Determination of the biaxial strain in the (0001) plane at which SiGe5N8 (R-3m) attains a prescribed strain normal to the plane

For SiGe5N8 (R-3m), the biaxial strain in the (0001) plane is sought at which the strain normal to the plane equals −0.4 % within a tolerance of 0.1 %. The calculations are done with PBE in Quantum ESPRESSO 7.5. Only the settings -3, -1.5, +1.5 and +3 % are available for the runs.

The first run, at −1.5 %, gives 0.4 %. The result so far is too high, and since a crystal that is stretched in a plane usually gets thinner across it, the setting +3 % is the appropriate next step. It gives −0.7 %.

Taking the last two runs and assuming a straight line, the target is expected near +1.8 %. The nearest possible setting is +1.5 %, and it gives −0.4 %. The result agrees with the target of −0.4 % within the tolerance, so the search is complete after three runs.